### The share of S replaced by Se at which MnSnP2S6 (single layer) attains a specified band gap

For MnSnP2S6 (single layer), the question is which share of S replaced by Se yields a band gap of 1.304 eV, within 0.030 eV. The answer is sought through r2SCAN calculations performed with VASP. The geometries were not optimised in these runs but taken from relaxations performed with LDA. The admissible settings are limited to 0, 16.7, 66.7, 83.3 and 100 %.

The run at 66.7 % returns 1.247 eV.

Being too low, the result calls for a second run to establish the direction. At 0 %, the value is 1.479 eV.

The target lies between the results at 0 % and 66.7 %, so 16.7 % is tried next. It gives 1.390 eV.

No available setting meets the tolerance. The target of 1.304 eV lies between the results for 16.7 % and 66.7 %, which are neighbouring settings, yet neither result is close enough. The nearest is 66.7 %, with 1.247 eV. Linear interpolation between the two results reaches the target at about 47 %.